Which of 10 crystals that contain selenium has a minimum direct gap of 0.637 eV, within 0.040 eV? We calculate the minimum direct gap for one candidate at a time with SCAN in VASP. The structures used here come from an earlier relaxation with r2SCAN.

For all candidates, the mean atomic mass is known in advance:

<table>
<tr><th>candidate</th><th>mean atomic mass (u)</th></tr>
<tr><td>Bi2Se3 (Pnma)</td><td>131.0</td></tr>
<tr><td>Zn2SnTe2Se (Cm)</td><td>97.3</td></tr>
<tr><td>Zn3Hg3Se2S4 (P3m1)</td><td>90.3</td></tr>
<tr><td>Pb5TeSe2S2 (I-4m2)</td><td>138.6</td></tr>
<tr><td>K2SeOF4 (Cmcm)</td><td>31.1</td></tr>
<tr><td>MgSn2Pb3Se6 (P3m1)</td><td>113.1</td></tr>
<tr><td>In2Se3 (P6_1)</td><td>93.3</td></tr>
<tr><td>Zn5TeSe2S2 (I-4m2)</td><td>67.7</td></tr>
<tr><td>Zr3TiSe8 (Pmm2)</td><td>79.4</td></tr>
<tr><td>Zn4Te3Se (I-42m)</td><td>90.4</td></tr>
</table>

In earlier results for crystals that contain selenium, the mean atomic mass and the minimum direct gap mostly move in opposite directions. A higher mean atomic mass points to a smaller minimum direct gap. This guides the search.

1. First we calculate Bi2Se3. The minimum direct gap is 1.137 eV.
2. Above the target, so we move to a higher mean atomic mass. Pb5TeSe2S2 has 138.6 u and gives 0.655 eV.

This crystal meets the target of 0.637 eV. The search ends here.